## Finding the thickness of a film with (0001) faces at which AlGaO3 (R-3) attains a chosen minimum direct gap

This section concerns the thickness of a film with (0001) faces needed for the minimum direct gap of AlGaO3 (R-3) to reach 3.457 eV, within a tolerance of 0.020 eV. I ran PBE calculations in VASP at successive settings. Calculations can be carried out only at the following settings: 4.5, 8.9, 13.4 and 17.9 Å.

I started the search at 4.5 Å, which gave 2.657 eV.

My first run, at an end of the range of settings, fell short of the target. With every remaining setting on one side of it, I continued with 8.9 Å and obtained 3.455 eV.

With this value inside the tolerance, I stopped the search after two runs in total.